### RbN3 (P4/mmm): finding the biaxial strain in the (100) plane that gives a wanted volume per atom

At what biaxial strain in the (100) plane does the volume per atom of RbN3 (P4/mmm) reach 19.90 Å³, within 0.09 Å³? Calculations with PBEsol in Quantum ESPRESSO were used to find out. Bear in mind that we can only look at -1.5, 0, +1.5 and +3 %, since those are the settings for which runs can be done here.

Starting from 0 %, the first result is 19.16 Å³. The value so far is too low. Since stretching a crystal usually gives it more volume, the next setting to try is +1.5 %, which gives 19.60 Å³.

From the last two runs, a linear estimate places the target at about +2.5 %. At +3 %, the closest available setting, the result is 20.07 Å³. No setting reaches the target within the tolerance. The target of 19.90 Å³ lies between the results for +1.5 % and +3 %, which are neighbours, but neither is close enough. The nearer one is +3 %, with 20.07 Å³. A straight line between the two results would hit the target at about +2.5 %.